**Which of the crystals that contain scandium has the wanted formation energy**

The task is to pick from 12 crystals that contain scandium the one whose formation energy is -0.789 eV/atom, to within 0.100 eV/atom. Each candidate in turn is calculated with PBE, using CP2K. The volume per atom of every candidate is known from earlier calculations. The table lists them.

\begin{tabular}{lrr}
\hline
candidate & structure & volume per atom (Å³) \\
\hline
LaYSc2O6 & P4/mmm & 13.2 \\
Sc2PC2 & I4/mmm & 12.8 \\
LaScIn2O6 & P-6m2 & 15.3 \\
Sc2PdPtBi2 & R3m & 23.4 \\
Sc2CdO4 & spinel & 13.4 \\
Y3Sc2InN6 & P2/m & 13.5 \\
ScPS4 & I-4 & 25.0 \\
ScS & rock salt & 17.6 \\
ScBiSeO2 & Cmcm & 17.7 \\
LaScSi2O7 & C2 & 13.1 \\
Sc2AlInO6 & R3 & 11.3 \\
YMgScOs & F-43m & 20.5 \\
\hline
\end{tabular}

In crystals that contain scandium, a larger volume per atom tends to come with a higher formation energy. Earlier results show this, and it steers the next pick. LaYSc2O6 is tried first. Its formation energy is -3.195 eV/atom. Since the value is too low, the next candidate has a larger volume per atom. That is Sc2PdPtBi2, with 23.4 Å³. Its result is -0.859 eV/atom. This is the crystal we looked for.